### Finding the biaxial strain in the (0001) plane that gives NbV2N3 (P-6) a chosen volume per atom

The volume per atom of NbV2N3 (P-6) is to be brought to 10.177 Å³, within 0.020 Å³, by choosing the biaxial strain in the (0001) plane. rSCAN calculations in GPAW are used. The possible settings are 0, +0.75, +1.5 and +2.25 %. Values between them were not calculated.

The first run, at 0 %, gives 10.047 Å³. The last result was too low. In general, stretching a crystal usually gives it more volume. This led to +0.75 % as the next setting, with a result of 10.167 Å³. The value is within the tolerance of the target, so the search stopped.